## Locating the biaxial strain in the (100) plane at which Zr2SiGeO8 (I-4) attains a given in-plane stress

We seek the biaxial strain in the (100) plane at which the in-plane stress of Zr2SiGeO8 (I-4) equals 3.8 GPa to within 0.7 GPa. The calculations use PET-OMat-S+D3(BJ) as implemented in UPET. Runs are limited to -2, -1, +1 and +2 %, and no intermediate settings are available.

Starting at +2 %, we obtain 6.4 GPa. Physically, more stretching needs more tensile stress. As the value so far is too high, the next run was made with +1 %, which yields 3.4 GPa. The deviation from the target is now within the tolerance. In all, two runs were made.